**A search of crystals that contain gallium for a specified minimum direct gap**

Among 12 crystals that contain gallium, we look for a minimum direct gap of 0.4 eV, within 0.1 eV, by computing one candidate at a time with r2SCAN in VASP 6.6.1. The geometries stem from an earlier relaxation at the PBE+D3(BJ) level. All candidates come with a known mean atomic mass, given in the following table.

| candidate | mean atomic mass (u) |
|---|---|
| GaIn3Se2S2 (P3m1) | 79.53 |
| Ga2BiSbTe6 (Pm) | 123.58 |
| GaTe (P6_3/mmc) | 98.66 |
| GaIn3Te4 (Cm) | 115.57 |
| GaIn2Se3 (C2/m) | 89.38 |
| Zn2Ga2S5 (P-3m1) | 47.83 |
| GaCuBr4 (C2/m) | 75.48 |
| GaAlN2 (P-6m2) | 31.18 |
| Al2GaN3 (P-3m1) | 27.62 |
| Al3Ga5Se8 (P3m1) | 66.33 |
| GaB3PN3 (Cm) | 21.89 |
| Ga3InTe4 (P3m1) | 104.30 |

The choice of candidates follows a trend seen in earlier results for crystals that contain gallium. In these, a higher mean atomic mass usually comes with a smaller minimum direct gap. Our first calculation, for GaIn2Se3, gives 1.4 eV. The value exceeds the target. We therefore choose Ga2BiSbTe6, whose mean atomic mass is higher at 123.58 u, and obtain 0.4 eV. With this result inside the tolerance, the search identifies this crystal and concludes after two runs.